Crystals that contain cadmium: looking for a chosen mean nearest-neighbour distance

Here the task is to find, among 11 crystals that contain cadmium, a crystal whose mean nearest-neighbour distance is 2.849 Å, with a tolerance of 0.030 Å. Each candidate is calculated separately with PET-OMat-S, running UPET 0.3.1. Each candidate comes with a known mean atomic mass, given in this table.

```
candidate           mean atomic mass (u)
MgCd2S3 (Cmc2_1)                    57.6
K2CdCl4 (I4/mmm)                    47.5
Cd4Te3Se (R3m)                     113.9
LuCd (CsCl type)                   143.7
CdAg2HgAs2S6 (P1)                   72.6
MgCdSeS (Cm)                        61.9
Zn3Cd2SnO6 (P3m1)                   53.0
Mg4CdO5 (Immm)                      29.0
CdGeSbN (P3m1)                      80.2
GaCd2CuSe4 (I-42m)                  84.2
MgZnCd2Te4 (Pmm2)                  103.1
```

For crystals that contain cadmium, I know from earlier results that the mean nearest-neighbour distance mostly rises with the mean atomic mass. Where I need a larger mean nearest-neighbour distance, I pick a candidate whose mean atomic mass is higher.

Starting with MgCd2S3, I get 2.502 Å. Too low, then. I move to GaCd2CuSe4, whose mean atomic mass is higher at 84.2 u, and get 2.519 Å. Since the value lies below the target, I choose a crystal with a higher mean atomic mass. This is Cd4Te3Se (113.9 u), which gives 2.798 Å. That is too low, so I turn to a crystal with a higher mean atomic mass: LuCd, at 143.7 u. It gives 3.180 Å. So the search finds nothing. My results, read together with the rule behind the search, put the wanted mean atomic mass between 113.9 u and 143.7 u, yet I have no untried candidate in that range. For reference, the closest value was the one for Cd4Te3Se, 2.798 Å.